The workflow calculates the band gap of 12 crystals that contain fluorine, one at a time. It stops when a result lies within 0.20 eV of 2.25 eV. The calculations use AM05 in ABINIT 10.8.3. Structure relaxation was done in a separate step with PBE.

The search uses the known mean atomic mass of each candidate, given below.

```
candidate	structure	mean atomic mass (u)
CsPbF3	cubic perovskite	79
MgSc2N2F2	F-43m	26
Sc2ZnN2F2	F-43m	32
MgF2	fluorite	21
MgF2	rutile	21
MgF2	Imma	21
Cd3Br2Cl2F2	Fmmm	67
Cd3Br4F2	I4/mmm	77
Cs2HgPbF6	P4/mmm	79
MgSc4ZnN4F4	F-43m	29
CsHgF3	cubic perovskite	78
MgF2	Pa-3	21
```

Earlier results cover crystals that contain fluorine. They show that a higher mean atomic mass mostly comes with a smaller band gap. The workflow uses this to pick candidates. The search starts with MgF2 (Imma). The result is 6.66 eV. The result lies above the target. The search moves to a higher mean atomic mass. The next candidate is Cd3Br2Cl2F2, with 67 u. It yields 2.05 eV. This crystal is the one that was looked for. The search ends here.